The task is to find, among 10 crystals that contain nitrogen, a crystal whose density is 4.71 g/cm³ to within 0.30 g/cm³. The density is computed with SevenNet-0 in SevenNet 0.13.0, one crystal after another. The mean atomic mass is already known for every candidate and is listed below.

| candidate | structure | mean atomic mass (u) |
|---|---|---|
| Al2GaBN4 | P3m1 | 23.82 |
| TaWN2 | P-6 | 98.20 |
| ScAlInN3 | I4mm | 38.13 |
| ScGaN2 | P-4m2 | 35.67 |
| YSc3AlN5 | Cm | 32.08 |
| HfTi4N4 | I4/m | 47.33 |
| ZrTaN2 | P4/mmm | 75.05 |
| Ca2BrN | R-3m | 43.52 |
| Mn6PdRuN2 | P4/mmm | 56.51 |
| Zr2CN | C2/m | 52.12 |

Previous results for crystals that contain nitrogen indicate that the density is mostly higher when the mean atomic mass is higher. That helps us choose among the candidates. Starting with Mn6PdRuN2, we find a density of 8.33 g/cm³. The value exceeds the target, so ScGaN2, with a lower mean atomic mass of 35.67 u, comes next and gives 4.48 g/cm³. That makes it the crystal we set out to find.